One at a time, 10 crystals of space group I-42d are calculated with PBE+D3(BJ) in CP2K until one has a lattice parameter c of 12.673 Å, within 0.050 Å.

Each candidate comes with a known mean atomic mass, listed below.

```
candidate  mean atomic mass (u)
CdGeAs2                    83.7
CuInS2                     60.6
InCuSe2                    84.1
LiGaTe2                    83.0
MgSiN2                     20.1
LiInTe2                    94.2
MgGeAs2                    61.7
CdSiAs2                    72.6
GaCuSe2                    72.8
GaCuS2                     49.3
```

In earlier results for crystals of space group I-42d, mean atomic mass and lattice parameter c mostly rise together, a higher mean atomic mass coming with a larger lattice parameter c. The next candidate is chosen accordingly.

1. First comes GaCuSe2, which gives 11.152 Å.
2. That is too low, so a crystal with a higher mean atomic mass comes next: InCuSe2, with 84.1 u. It gives 11.678 Å.
3. The value is too low, so LiInTe2 is tried next for its higher mean atomic mass of 94.2 u. It gives 12.660 Å.

That meets the target of 12.673 Å, and the search stops after three runs.